The question was what strain along [100] under uniaxial stress brings the volume per atom of Pb2O3 (Cmcm) to 15.20 Å³, give or take 0.02 Å³. I searched for the answer with PET-MAD-S 1.6 in UPET 0.3.1. I can't choose the setting freely. The runs can be done at -2, -1, 0, +1 and +2 % and at no other values.

My first run, at 0 %, gave 15.38 Å³. The value so far was too high. Since stretching a crystal usually gives it more volume, I knew which side to go to, and the next run at -1 % gave 15.30 Å³. The last two runs, joined by a straight line, point to about -2.3 %. I went with -2 %, the closest I could do, which gave 15.21 Å³. Close enough to the target, so I stopped here.